The target is a strain normal to the plane of −0.29 % for ZrN (NiAs type), within 0.07 %. The setting to vary is the biaxial strain in the (0001) plane. Each run uses r2SCAN in VASP. We can run the calculation at -1.6, -0.8, +0.8 and +1.6 %, and at no other setting.

We start at +1.6 %. The result is −0.62 %. The value so far is too low. We know that a crystal that is stretched in a plane usually gets thinner across it. The next setting is therefore +0.8 %. It gives −0.31 %. This is close enough. The search is complete after two runs.